## Screening of crystals that contain nitrogen for bulk modulus

Which of 11 crystals that contain nitrogen has a bulk modulus of 180.83 GPa, within 6.00 GPa? The bulk modulus is calculated for one candidate at a time with PET-OMat-S in UPET 0.3.1. Earlier calculations give the following volumes per atom for the candidates.

<table>
<tr><th>candidate</th><th>volume per atom (Å³)</th></tr>
<tr><td>Hf2Ti3C2N3 (R3m)</td><td>10.8</td></tr>
<tr><td>Sc3GaInN5 (Cm)</td><td>11.5</td></tr>
<tr><td>ZrGeN2 (R-3m)</td><td>13.2</td></tr>
<tr><td>Na2TaNbN4 (C2/m)</td><td>12.2</td></tr>
<tr><td>NbVCrN3 (P-62m)</td><td>10.1</td></tr>
<tr><td>ScAlN2 (R-3m)</td><td>10.0</td></tr>
<tr><td>GaIn2Sb2N (P3m1)</td><td>26.9</td></tr>
<tr><td>Ti4SiN3 (P6_3/mmc)</td><td>11.0</td></tr>
<tr><td>Al3WN4 (P2/m)</td><td>9.2</td></tr>
<tr><td>TaRuN2 (P6_3/mmc)</td><td>10.4</td></tr>
<tr><td>TiTaN2 (P-6)</td><td>11.1</td></tr>
</table>

Candidates are selected according to a trend among crystals that contain nitrogen: earlier results show that a larger volume per atom mostly goes with a lower bulk modulus. For TaRuN2, the first candidate, the bulk modulus comes out as 329.08 GPa. Too high, so the search turns to a larger volume per atom, choosing ZrGeN2 (13.2 Å³), which gives 138.07 GPa. A straight line through the last two results puts the target at a volume per atom of about 12.6 Å³. Of those left, Na2TaNbN4 comes nearest (12.2 Å³) and gives 129.10 GPa. Na2TaNbN4 moves the result away from the target, so more than volume per atom matters. Since the value is too low, Hf2Ti3C2N3 follows, with its smaller volume per atom of 10.8 Å³. The result is 251.30 GPa. From the last two results, a linear estimate gives a volume per atom of about 11.6 Å³. The closest candidate left is Sc3GaInN5 (11.5 Å³), which gives 183.22 GPa. This crystal is therefore the one sought, and the search ends.